### Crystals that contain bromine: selection by density

Among 15 crystals that contain bromine, a crystal with a density of 2.4 g/cm³ ± 0.2 g/cm³ is sought. Candidates are calculated one by one with MACE-MPA-0+D3(BJ) in MACE 0.3.16. The mean atomic mass of each candidate is already known:

```
candidate          mean atomic mass (u)
CsBrO3 (R3m)                       52.2
K2BrCl (R-3m)                      48.4
SnBr4 (I4/mmm)                     87.7
GaCuBr4 (C2/m)                     75.5
SrPbBr4 (P4/nmm)                  102.4
Hf4As2BrClO4 (P1)                  86.9
Ag2IBr (P4mm)                     105.6
ZrHfBr6Cl2 (P1)                    82.0
Rb2TeBr6 (Fm-3m)                   86.4
H6C6Br3N (P2_1/m)                  20.7
Rb2SnBr6 (Fm-3m)                   85.5
AuBr (P4_2/ncm)                   138.4
SrSnBr4 (P4/nmm)                   87.7
CsBr (CsCl type)                  106.4
Be4I5Br3 (P1)                      75.9
```

Earlier results for crystals that contain bromine show that those with a higher mean atomic mass mostly have a higher density. This guides the choice of candidates.

First, Rb2SnBr6 is calculated, giving 4.2 g/cm³. The result is too high. CsBrO3, with a lower mean atomic mass of 52.2 u, follows and gives 4.1 g/cm³. Since the result exceeds the target, the search turns to H6C6Br3N, whose mean atomic mass is lower, at 20.7 u. Its result is 2.4 g/cm³. H6C6Br3N meets the target with 2.4 g/cm³, after three runs.